Which biaxial strain in the (0001) plane brings the band gap of ZnS (P6_3mc) to 2.09 eV, within 0.02 eV? Calculations with PBEsol in GPAW can answer this. No settings other than 0, +1.5, +3 and +4.5 % can be used for the runs.

At +3 %, the calculation gives 1.76 eV. That is too low, and a single run does not show which way to go, so the next run was at +1.5 %. It gave 1.93 eV. Drawing a straight line through the two most recent points puts the target near +0.1 %, so the next run is at 0 %, the closest setting available, and it yields 2.09 eV. With the result inside the tolerance, the search stops at this point.